Calculations with PBEsol, run in the unnamed plane-wave code, are used to find the thickness of a film with (110) faces at which CdS (zinc blende) has a mean nearest-neighbour distance of 2.487 Å to within 0.001 Å. The available settings are limited to 6.2, 10.3, 14.4 and 18.5 Å.

The search starts at 10.3 Å, which gives 2.479 Å. This lies below the target, and one point gives no direction. A second run at 6.2 Å returns 2.468 Å.

That moved away from the target. Going the other way, to 18.5 Å, gives 2.494 Å. The results at 10.3 Å and 18.5 Å lie either side of the target, so 14.4 Å comes next. It returns 2.488 Å. The result is close enough to the target, and no further runs are needed.